## Which of the crystals that contain arsenic has the wanted heat capacity at 300 K?

Which of 12 crystals that contain arsenic has a heat capacity at 300 K of 24.1 J/(K·mol of atoms), within 0.2 J/(K·mol of atoms)? We calculate the heat capacity at 300 K for one candidate at a time with PET-OMAD-S in UPET. Earlier calculations give the volume per atom of each candidate, as listed below.

| candidate | structure | volume per atom (Å³) |
|---|---|---|
| Y2AsP | P4/mmm | 22.9 |
| Ga2BAs3 | P3m1 | 19.6 |
| GaInAs2 | R3m | 25.5 |
| Al3InAs4 | Pm | 24.1 |
| Ga3SbAs2 | I-4m2 | 24.6 |
| B3AsN2 | I-4m2 | 8.1 |
| Li4Zn4AsP3 | P-43m | 15.6 |
| Al3As2P | P3m1 | 22.0 |
| Al2AsP | I-42d | 21.6 |
| Al3GaAs3P | R3m | 22.2 |
| LuAsO4 | I4_1/amd | 13.1 |
| In4Sb3As | P-43m | 32.9 |

Earlier work on crystals that contain arsenic suggests a helpful rule for them: where the volume per atom is larger, the heat capacity at 300 K is mostly higher as well. This guides the choice.

Starting with Al3GaAs3P, the calculation gives 22.2 J/(K·mol of atoms). With the result below the target, we try GaInAs2, whose volume per atom of 25.5 Å³ is larger. Its result is 23.7 J/(K·mol of atoms). Since the result is below the target, the next candidate should have a larger volume per atom. We pick In4Sb3As (32.9 Å³), which gives 24.2 J/(K·mol of atoms). This crystal fits the target of 24.1 J/(K·mol of atoms), which ends the search.